### Biaxial strain in the (0001) plane as a handle on the density of Sc2AlGaO6 (R3)

For Sc2AlGaO6 (R3), the task is to tune the biaxial strain in the (0001) plane until the density is 4.53 g/cm³ to within 0.02 g/cm³. The calculations were done with PBEsol in VASP. For reference, the setup only allows runs at -3, -1.5, 0, +1.5 and +3 %.

At −1.5 %, the first calculation comes out at 4.63 g/cm³. As the value is too high and stretching a crystal usually lowers its density, the search shifts to +1.5 %. That run gave 4.46 g/cm³.

A straight line through the last two runs hits the target at about +0.3 %. The nearest setting available is 0 %, which gives 4.54 g/cm³. That sits within the tolerance of the target, so no further runs are needed. Total: three runs.